**Finding the biaxial strain in the (11-20) plane that gives CaMgO2 (R-3m) a target mean nearest-neighbour distance**

The task is to find the biaxial strain in the (11-20) plane that gives CaMgO2 (R-3m) a mean nearest-neighbour distance of 2.2061 Å, to within 0.0030 Å. The runs use PBE in CP2K. Calculations are available only at the following settings: -2, -1, 0, +1 and +2 %.

The search begins at 0 %, with a result of 2.2569 Å. So far the result is too high. It is known that stretching a crystal usually moves its atoms apart. The search therefore continues with -2 % and obtains 2.2044 Å. Here the result meets the tolerance, and the search ends. Between the runs, an interpolation places 2.2061 Å at about -1.94 %.